Calculations in VASP with PBE0 give the band gap of one candidate at a time. The search covers 10 crystals of space group R32. The target is 4.563 eV, within 0.100 eV. Structure relaxation was done separately, with PBE. The table lists the known mean atomic mass of each candidate:

\begin{tabular}{lr}
\hline
candidate & mean atomic mass (u) \\
\hline
Al5InN6 & 27.8 \\
ScAl5N6 & 22.0 \\
BaSc2TiO6 & 37.1 \\
AlInO3 & 38.0 \\
GaInO3 & 46.5 \\
Al5BN6 & 19.1 \\
YAl2InO6 & 35.4 \\
ScAlO3 & 24.0 \\
YAlO3 & 32.8 \\
ScInO3 & 41.6 \\
\hline
\end{tabular}

We can use a trend here. Earlier results for crystals of space group R32 show that the band gap is mostly smaller where the mean atomic mass is higher. This points to the next candidate. First up: BaSc2TiO6, with a band gap of 4.045 eV. The value is below the target. Next is YAlO3, with a lower mean atomic mass of 32.8 u. It gives 6.546 eV. A straight line through the last two results puts the target at a mean atomic mass of about 36.2 u. Of those left, YAl2InO6 comes nearest, at 35.4 u. It gives 4.527 eV. It meets the tolerance. This crystal is the answer, found after three runs.